Search among crystals that contain titanium for a given volume per atom

Target: a volume per atom of 17.8 Å³, within 0.4 Å³. Candidates: 11 crystals that contain titanium. Method: SevenNet-l3i5 in SevenNet, one candidate at a time.

The mean atomic mass is already known for each candidate:

```
candidate    structure  mean atomic mass (u)
Ti2SnPbO6          R32                    52
TiSiO4            P2/c                    23
Hf2TiO6           C222                    56
SrTi2SnO6          R32                    40
Zr2HfTiS4O4         C2                    50
HfTiO4            P2/c                    48
Ti3NbN4          Pm-3m                    37
TiGe2O6             C2                    32
TiNiGe            Pnma                    60
TiV2MoN4          P3m1                    38
ZrHf2TiS8          I-4                    63
```

Among crystals that contain titanium, a higher mean atomic mass mostly goes with a larger volume per atom. Earlier results show this, and the search uses it.

Candidate 1 is Ti2SnPbO6, with a result of 12.4 Å³. Too low. We pick a candidate with a higher mean atomic mass, ZrHf2TiS8 (63 u). The result is 20.5 Å³. A linear estimate from the last two results gives a mean atomic mass of about 59 u. The closest remaining candidate is TiNiGe, at 60 u. The result is 14.0 Å³. No crystal was found. The mean atomic mass of the wanted crystal is expected to lie between 60 u and 63 u, given the results and the rule that guided the search. None of the remaining candidates falls there. The nearest value came from ZrHf2TiS8: 20.5 Å³. The search used three runs in total.